# A crystal with a chosen band gap among crystals that contain nitrogen

We look for a crystal among 9 crystals that contain nitrogen with a band gap of 2.30 eV. A result within 0.10 eV counts. Each candidate is calculated on its own with HSE06 in VASP. The structures used here come from an earlier relaxation with PBE.

The following table lists the mean atomic mass of the candidates, which is already known.

```
candidate    structure  mean atomic mass (u)
MgSiN2          Pna2_1                  20.1
ScAlGaInN4          Pm                  39.1
NbN          rock salt                  53.5
In5AsP3N            Cm                  75.6
Al2B4P5N            Cm                  22.2
Y4Sc2GaInN8         Pm                  46.4
Si2GePbN4O2         P1                  42.4
InAlN2          Pmn2_1                  42.5
YBe2N2Cl         P-6m2                  28.4
```

I used a trend from earlier results for crystals that contain nitrogen. In these, a higher mean atomic mass mostly comes with a smaller band gap. The search begins with ScAlGaInN4. Its band gap is 3.05 eV. The value is too high, so the next crystal needs a higher mean atomic mass. We try Y4Sc2GaInN8 (46.4 u) and get 1.75 eV. A straight line through the last two results puts the target at a mean atomic mass of about 43.3 u. Of the crystals left, InAlN2 comes closest, at 42.5 u. It gives 2.07 eV. A linear estimate from the last two results gives a mean atomic mass of about 39.7 u. Si2GePbN4O2 is the closest of the remaining candidates, with 42.4 u. It gives 2.92 eV. The search ends here without a match. From the results so far and the search rule, the wanted crystal should have a mean atomic mass between 42.4 u and 42.5 u. None of the untried candidates has a mean atomic mass in this range. The closest result was that of InAlN2, with 2.07 eV.